Question: at which pressure does the volume per atom of NaAuCl2 (Amm2) reach 19.90 Å³, within 0.10 Å³? Calculations with PBEsol in GPAW are used to answer it. Runs are available only at 0, 1, 2 and 3 GPa.

Starting at 0 GPa yields 21.59 Å³.

Current result: too high. It is known that pressure lowers the volume per atom. That points to 2 GPa, which gives 19.94 Å³.

That is within tolerance of the target, so the search stops here.